Using LDA in VASP, we look for the pressure that brings the lattice parameter c of B6P (R-3m) to 11.52 Å, within 0.01 Å. The set of allowed settings is limited to 0, 5, 10 and 15 GPa.

We start at 0 GPa. This gives 11.71 Å. To correct a value that is too high, we use the fact that pressure usually shortens the lattice parameters. This leads to 5 GPa, and the run gives 11.61 Å. From the last two runs, a linear estimate gives about 9.5 GPa. The run at 10 GPa, the nearest setting available, yields 11.51 Å. Since this is close enough to 11.52 Å, the search is complete.

The runs discussed above are gathered in the following table, listed in the order they were carried out.

| pressure (GPa) | c (Å) |
|---|---|
| 0 | 11.71 |
| 5 | 11.61 |
| 10 | 11.51 |